Here the task is to pick, out of 9 crystals that contain scandium, one whose Grüneisen parameter is 1.25, within 0.03. Each candidate is run separately with LDA in VASP.

From earlier calculations, the shear modulus of each candidate is already known:

```
candidate  structure  shear modulus (GPa)
ScN        rock salt                175.4
ScSe       rock salt                 48.7
ScAlN2          C2/m                 85.5
ScAl3N4        Pm-3m                204.9
ScAlN2        P4/mmm                187.3
ScAs       rock salt                 60.1
Sc2AsP        P4/mmm                 64.3
CuScO2          R-3m                 47.3
ScP        rock salt                 70.4
```

For crystals that contain scandium, earlier results suggest that a higher shear modulus usually comes with a larger Grüneisen parameter, so the choice follows that trend.

First up is CuScO2, which gives 0.28.

To bring the value up, ScN is next, as its shear modulus is higher (175.4 GPa). The result is 1.73.

Since the result is above the target, I picked ScAlN2 (C2/m), with a lower shear modulus of 85.5 GPa, and got 1.26.

Close enough: this is the crystal that was wanted.